At which pressure does the lattice parameter a of LiCdH2 (P4/mmm) reach 3.84 Å, within 0.01 Å? We answer this with r2SCAN calculations in VASP. The available runs cover 0, 2.5, 5 and 10 GPa, and no other settings.

The first run, at 0 GPa, gives 3.95 Å.

The current value is too high. We know that pressure usually shortens the lattice parameters. That points to 5 GPa as the next setting, and it gives 3.85 Å.

The result is within the tolerance, and the search is finished after two runs.